# Finding a wanted maximum zone-centre phonon frequency without LO shift among crystals of space group R3m

This section searches 10 crystals of space group R3m for a crystal with a maximum zone-centre phonon frequency without LO shift of 592.6 cm⁻¹, allowing a deviation of 10.0 cm⁻¹. Calculations with PET-OMat-S+D3(BJ) in UPET are carried out for one candidate after another. Values of the mean nearest-neighbour distance for the candidates are known from earlier calculations and are collected below.

\begin{tabular}{lr}
\hline
candidate & mean nearest-neighbour distance (Å) \\
\hline
Al2SeS & 2.38 \\
AlIn3Sb3N & 2.34 \\
BiSb3Se6 & 2.85 \\
InSe & 2.66 \\
In5SbP4 & 2.57 \\
Mg5TeSe2S2 & 2.52 \\
Cd2PI & 2.61 \\
Mg2PCl & 2.45 \\
LiAgCl2 & 2.38 \\
MgZn2Cd2Te5 & 2.71 \\
\hline
\end{tabular}

Earlier results for crystals of space group R3m show that those with a larger mean nearest-neighbour distance mostly have a lower maximum zone-centre phonon frequency without LO shift. This guides the choice of candidates. The calculation for Mg2PCl, the first candidate, gives 397.7 cm⁻¹. Since the result is below the target, a crystal with a smaller mean nearest-neighbour distance is chosen next. This is AlIn3Sb3N, whose mean nearest-neighbour distance is 2.34 Å, and its result is 598.8 cm⁻¹. This crystal meets the target of 592.6 cm⁻¹ within the tolerance, and the search ends after two runs.